At what pressure does Al2Ga (I4/mmm) reach a density of 4.251 g/cm³, to within 0.020 g/cm³? To find out, we run MS2 calculations in GPAW 26.7.0 at several settings. Only the following settings are available for runs: 0, 2.5, 5 and 7.5 GPa.

To begin, we calculate at 0 GPa. The result is 4.133 g/cm³. So far the value is too low, and pressure raises the density. That points to 2.5 GPa as the next setting, and it gives 4.262 g/cm³. The result falls within the tolerance, which completes the search.